Among 8 crystals of space group Pmm2, we look for one with a formation energy within 0.0400 eV/atom of -0.4935 eV/atom. Calculations with PBE in CP2K 2026.2 are run for one candidate at a time.

Earlier calculations give the mean nearest-neighbour distance of each candidate, as listed in the table below.

| candidate | mean nearest-neighbour distance (Å) |
|---|---|
| KTiTeO | 2.3559 |
| Zr3Hf2Ti3Si8 | 2.6570 |
| Zr3Ti5Si8 | 2.6532 |
| HfNbSiGe | 2.6618 |
| KYPt2Sb2 | 2.8320 |
| Sr2ScNbO6 | 2.1232 |
| Ti2WMoCN | 2.0417 |
| ZrTaSi2 | 2.6672 |

Earlier results for crystals of space group Pmm2 show that those with a larger mean nearest-neighbour distance mostly have a higher formation energy. This guides the choice.

For the first candidate, KTiTeO, the calculation gives -1.3853 eV/atom.

Too low. A larger mean nearest-neighbour distance should help, so the next candidate is Zr3Ti5Si8, with a mean nearest-neighbour distance of 2.6532 Å. It gives -0.5229 eV/atom.

The search is therefore complete after two runs, and this crystal is the answer.